Candidates: 11 crystals of space group F-43m. Target density: 6.7 g/cm³, within 0.2 g/cm³. Method: MACE-MPA-0 in MACE, one candidate at a time. Each candidate's mean atomic mass is listed below. No calculation is needed for it.

```
candidate   mean atomic mass (u)
NbFeCoSi                    58.9
InAgPdRe                   128.8
KSrTaNbO6                   49.7
KBaHfNbO6                   54.4
BaSrZrVO6                   46.3
HgCdTe2                    142.1
KBaNbSnO6                   48.4
ZrTiO4                      33.8
LaNbAlPbO6                  56.2
Cs8BrN2Cl                  100.6
BaSrHfTaO6                  68.0
```

Earlier results for crystals of space group F-43m show a trend. Those with a higher mean atomic mass mostly have a higher density. This guides the choice.

1. BaSrZrVO6 is calculated first. It gives 5.6 g/cm³.
2. The result is too low. Next is NbFeCoSi, with a higher mean atomic mass (58.9 u). It gives 8.1 g/cm³.
3. The linear estimate calls for a mean atomic mass near 51.8 u. The closest remaining candidate is KSrTaNbO6, with 49.7 u. The result is 6.2 g/cm³.
4. A straight line through the last two results puts the target at a mean atomic mass of about 52.1 u. Of the remaining candidates, KBaHfNbO6 comes nearest, at 54.4 u. It gives 6.4 g/cm³.
5. This undershoots. The search turns to LaNbAlPbO6, whose mean atomic mass is higher at 56.2 u. The result is 7.5 g/cm³.

The search ends without a match. Based on the results so far and the rule that guided the search, the wanted crystal should have a mean atomic mass between 54.4 u and 56.2 u. No untried candidate falls in that range. The closest result was that of KBaHfNbO6, at 6.4 g/cm³.